The task is to find the biaxial strain in the (010) plane that brings the band gap of BaPb2As2O8 (P1) to 3.153 eV, within 0.004 eV. Each run uses PBEsol in GPAW 26.7.0. Only the settings -2, -1, 0, +1 and +2 % are available for this search.

The search begins at −2 %, which yields 3.249 eV. The first result, from a setting at the end of the range, lies above the target. The remaining settings all lie on one side, and the search picks −1 % from them. This run returns 3.204 eV. A straight line through the last two runs reaches the target at about +0.1 %. The nearest available setting is 0 %, and it gives 3.173 eV. A straight line through the two latest results meets the target near +0.6 %. The closest available setting is +1 %, which gives 3.154 eV. The value falls within the tolerance of the target, which ends the search.